## Screening crystals that contain selenium by minimum direct gap

There are 15 crystals that contain selenium to choose from, and the aim is a minimum direct gap of 1.21 eV, within 0.09 eV. Each candidate's minimum direct gap is computed separately at the rSCAN level in VASP 6.6.1. The table below lists the formation energy of each candidate, taken from calculations carried out previously.

```
candidate         formation energy (eV/atom)
Zn3SeS2 (P3m1)                         -0.93
ZrHfSe2O2 (Pmm2)                       -2.48
Cd3SeS2 (P3m1)                         -0.77
ZnCd4Se5 (I-4m2)                       -0.75
ZrHfPb2Se6 (Cm)                        -1.02
Cd4HgSe5 (I-4m2)                       -0.64
Tl3AsSe3 (R3m)                         -0.38
CdPbSe2 (P3m1)                         -0.57
CdSe2 (Pa-3)                           -0.45
CaZnSe2 (P3m1)                         -1.31
Pb2SeS (P4/mmm)                        -0.68
MgSe (wurtzite)                        -1.48
BaSe (rock salt)                       -2.36
Cd5Se4S (R3m)                          -0.75
ZnBeSe2 (P3m1)                         -0.85
```

Among crystals that contain selenium, a higher formation energy has generally gone together with a smaller minimum direct gap in earlier results. The search makes use of this.

First in line is ZnBeSe2, with a calculated minimum direct gap of 2.85 eV. This is too high, so a crystal with a higher formation energy is taken next: Tl3AsSe3, whose formation energy is -0.38 eV/atom. It gives 0.98 eV. A straight line through the last two results puts the target at a formation energy of about -0.44 eV/atom. Of the remaining candidates, CdSe2 comes nearest (-0.45 eV/atom), and it gives 1.18 eV. This crystal therefore meets the requirement, and the search is complete.